## Which of the scandium-doped crystals that contain carbon has the wanted change in volume per atom

Which of 13 scandium-doped crystals that contain carbon has a change in volume per atom of 1.38 %, within 0.10 %? We calculated the change in volume per atom one candidate at a time with r2SCAN in VASP. The distance to the site's neighbours of every candidate is available from earlier calculations and is collected here.

| candidate | crystal structure | defect | mean distance to neighbours (Å) |
|---|---|---|---|
| CaH2CClO3 | C2/m | Sc-doped, cell of 32 atoms | 2.301 |
| TiNbAlC | P-3m1 | Sc-doped, cell of 32 atoms | 2.245 |
| HfTi2C3 | P-3m1 | Sc-doped, cell of 24 atoms | 2.287 |
| TaNbC2 | R-3m | Sc-doped, cell of 32 atoms | 2.272 |
| YB2C2 | P4/mbm | Sc-doped, cell of 40 atoms | 2.673 |
| Ti2Si3C5 | P3m1 | Sc-doped, cell of 30 atoms | 2.159 |
| NbC | rock salt | Sc-doped, cell of 32 atoms | 2.265 |
| YC2 | I4/mmm | Sc-doped, cell of 24 atoms | 2.564 |
| TiC | rock salt | Sc-doped, cell of 32 atoms | 2.231 |
| HfTaNbC3 | P3m1 | Sc-doped, cell of 24 atoms | 2.285 |
| ZrNb2CN2 | Immm | Sc-doped, cell of 30 atoms | 2.251 |
| TaC | rock salt | Sc-doped, cell of 54 atoms | 2.268 |
| Zr2CS | P6_3/mmc | Sc-doped, cell of 32 atoms | 2.342 |

Earlier results for scandium-doped crystals that contain carbon show that those with a larger distance to the site's neighbours mostly have a smaller change in volume per atom, which guides the choice among these candidates.

Starting with Sc-doped TaC, we obtain 0.27 %. As this falls short of the target, we moved to Sc-doped Ti2Si3C5, a crystal with a smaller distance to the site's neighbours (2.159 Å), which gives 1.39 %. The result falls within the tolerance, so this is the crystal the search was looking for.